This memo sets out a search for the strain along [1-100] under uniaxial stress giving GaIn3Se4 (P3m1) a minimum direct gap of 0.17 eV within 0.01 eV, using PBE+D3(BJ) calculations in the unnamed plane-wave code. Calculations can only be run at the following settings: -2.4, -1.2, 0, +1.2 and +2.4 %.

A first calculation at 0 % yields 0.33 eV.

The value is above the target. With only one point the direction is unknown, so we tried +2.4 %, which gives 0.17 eV. That is close enough to the target, and the search stops at this point.